Using PET-OMat-S in UPET 0.3.1, the mean nearest-neighbour distance of 14 crystals that contain tin is calculated one candidate at a time until one lies within 0.030 Å of 2.098 Å.

For all candidates, the mean atomic mass is known in advance:

| candidate | mean atomic mass (u) |
|---|---|
| SrMg2SnH8 (P-3m1) | 21.92 |
| Ni2PdSn (Heusler) | 85.63 |
| Mg2SnF6 (P-62m) | 31.26 |
| Sn2Pb2TeSe3 (Pmmm) | 127.04 |
| MgCu4Sn (F-43m) | 66.20 |
| CoCuAuSn (P3m1) | 109.54 |
| Si3Ge2Sn3C4 (Cm) | 52.81 |
| AuPd3Sn4 (C2/m) | 123.88 |
| Zr2HfSnO8 (Amm2) | 50.64 |
| ZnSnPbSe3 (P3m1) | 104.70 |
| Cu3Au4PdSn4 (C2/m) | 129.98 |
| SrSnO3 (R-3c) | 50.87 |
| ZrHfSn2O8 (Pm) | 52.93 |
| Ni4CuAuSn2 (Amm2) | 91.59 |

Since earlier results for crystals that contain tin mostly pair a higher mean atomic mass with a larger mean nearest-neighbour distance, the candidates are chosen accordingly.

The first candidate is Ni2PdSn, with a mean nearest-neighbour distance of 2.639 Å.

The value is too high, so we turn to Mg2SnF6, whose mean atomic mass is lower at 31.26 u. Its result is 2.083 Å.

This result lies within the tolerance, so this crystal is the one looked for.